The aim here is to find, among 10 films that contain gallium, one with an ionisation energy of 5.064 eV to within 0.040 eV. Each candidate is calculated in turn using PBEsol in GPAW. For reference, the following table lists the band gap of each candidate, taken from earlier calculations.

```
candidate         crystal structure    film  band gap (eV)
Al2GaSb3(100)                  Imm2   4.4 Å           1.29
SrAl2GaAs(11-20)               P3m1   4.2 Å           0.62
Ga2PN(11-20)                   P3m1   3.5 Å           2.28
AlGa2P3(11-20)                 P3m1   3.9 Å           1.97
NaLiGa2Te4(100)                 I-4   6.8 Å           1.36
GaCuSeS(11-20)                 P3m1   5.8 Å           0.69
GaF3(10-10)                    R-3c   4.3 Å           4.25
AlGa2Sb3(010)                  Imm2  13.0 Å           0.52
Ga4SbAs3(010)                    Cm  10.2 Å           1.02
Ga3SbAs2(100)                  Imm2   8.3 Å           0.82
```

Among films that contain gallium, earlier results indicate that the band gap and the ionisation energy tend to rise together. This is used to guide the choice.

The first candidate is SrAl2GaAs(11-20), with an ionisation energy of 3.957 eV.

Too low, so a larger band gap is called for. The next choice is NaLiGa2Te4(100), at 1.36 eV, and it yields 5.129 eV.

The last two results, joined by a straight line, suggest a band gap of about 1.32 eV. The closest remaining match is Al2GaSb3(100), with 1.29 eV, giving 5.064 eV.

This crystal fits the target of 5.064 eV, which ends the search.